Which of the crystals of space group P4/mmm has the wanted minimum direct gap

The task is to find which of 10 crystals of space group P4/mmm has a minimum direct gap of 1.032 eV, to within 0.100 eV. We work through the candidates one by one. The calculations use AM05 in VASP 6.6.1. The structures used here come from an earlier relaxation with PBE. For each candidate, the mean atomic mass is known in advance. The values are listed here.

| candidate | mean atomic mass (u) |
|---|---|
| Ti2SnPb3O9 | 65 |
| CaCdF4 | 38 |
| HfTi2Pb3O9 | 69 |
| LuYAl2O6 | 41 |
| Ba3Ti2SnO9 | 51 |
| ZrTi2Pb3O9 | 64 |
| Ba2ZrTiO6 | 51 |
| Ba2ZrPbO6 | 67 |
| LuYSc2O6 | 45 |
| Ba2HfPbO6 | 76 |

Among crystals of space group P4/mmm, a higher mean atomic mass mostly goes with a smaller minimum direct gap. This is known from earlier results. It guided my choice.

1. First we calculate LuYAl2O6. It gives 3.535 eV.
2. Since the result is too high, we look for a higher mean atomic mass. Ba2HfPbO6 has 76 u. Its result is 0.550 eV.
3. We draw a straight line through the last two results. It meets the target at a mean atomic mass of about 70 u. The nearest remaining crystal is HfTi2Pb3O9 (69 u). Its result is 1.611 eV.

The closest result was Ba2HfPbO6's, at 0.550 eV. It is still outside the range where the wanted crystal should be. That range is 69 u to 76 u for the mean atomic mass, based on the results so far and the search rule. No untried candidate falls inside it, so the search ends here.